### Which of the crystals of space group Pmmm that contain carbon has the wanted volume per atom

Among 11 crystals of space group Pmmm that contain carbon, we look for a volume per atom of 15.27 Å³ within 0.60 Å³. Candidates are run one after another, with PBE in CP2K. We already have the mean atomic mass for each crystal, listed below.

```
candidate  mean atomic mass (u)
Cd3TeC                       95
YTiC4                        31
Y2HfTiC8                     42
Lu2CoIrC2                   104
ZrTaC2                       74
Ta5VC6                       86
Ta5NbC6                      89
Lu2CoRuC2                    89
TaNb3C4                      63
TiCrCN                       31
Na6TeC                       35
```

We use a trend from earlier results for crystals of space group Pmmm that contain carbon: where the mean atomic mass is higher, the volume per atom is mostly larger.

1. We start with TiCrCN, which gives 9.44 Å³.
2. The value is below the target. We move to a higher mean atomic mass and try TaNb3C4 (63 u), which gives 11.19 Å³.
3. Below target. ZrTaC2 has a higher mean atomic mass, 74 u, and gives 12.86 Å³.
4. Since the result is too low, the next candidate has a higher mean atomic mass: Ta5VC6, at 86 u, giving 10.81 Å³.
5. This breaks the rule of thumb: Ta5VC6 lands further from the target. The mean atomic mass is only a rough guide. The search goes on. Since the result is too low, the next candidate has a higher mean atomic mass: Lu2CoIrC2, at 104 u, giving 15.01 Å³.

This crystal is the one we were looking for.